### A search among crystals of three elements for a given maximum zone-centre phonon frequency without LO shift

The goal was to identify which of 10 crystals of three elements has a maximum zone-centre phonon frequency without LO shift of 417.39 cm⁻¹ to within 20.00 cm⁻¹. For this purpose, the maximum zone-centre phonon frequency without LO shift was calculated with PBE in CP2K, one candidate after another.

The known values of the mean atomic mass for the candidates are collected in the following table.

```
candidate,mean atomic mass (u)
Cs2SnBr6 (Fm-3m),95.99
Y2GaN3 (I4/mmm),48.26
HfGeN2 (P4/mmm),69.78
AlCuTe2 (I-42d),86.43
Si2CO6 (C2),18.24
AlInAs2 (P-4m2),72.91
LaAl2Ge2 (P-3m1),67.63
AlNi2W (Heusler),82.05
HfNiPb (half-Heusler),148.13
Pt3IrSi4 (Pm),111.22
```

Since earlier results for crystals of three elements show that a lower maximum zone-centre phonon frequency without LO shift is mostly found where the mean atomic mass is higher, the search was directed accordingly. The initial calculation, for Cs2SnBr6, gives 188.81 cm⁻¹. This is below the target, so we turned to a crystal with a lower mean atomic mass, namely HfGeN2 (69.78 u), which gives 411.54 cm⁻¹. The crystal thus meets the target of 417.39 cm⁻¹ within the tolerance and is the one the search was aimed at.